### Finding the biaxial strain in the (001) plane that gives PbZrO3 (Amm2) a chosen minimum direct gap

The question here is at which biaxial strain in the (001) plane the minimum direct gap of PbZrO3 (Amm2) reaches 2.732 eV, to within 0.005 eV. We answer it with PBEsol calculations in SIESTA 5.4.2. The calculations can only be run at the following settings: -1.6, -0.8, 0, +0.8 and +1.6 %.

Our first calculation is at +1.6 %. The result is 2.656 eV.
We started at the edge of the range of settings. That result was too low, which left only the settings on one side as candidates. Of these, +0.8 % came next, with a result of 2.684 eV.
The last two runs define a straight line, and it meets the target at about -0.57 %. Since -0.8 % is the nearest setting we can use, we run there and find 2.731 eV.
At -0.8 % we get 2.731 eV, close enough to 2.732 eV, so the search ends after three runs.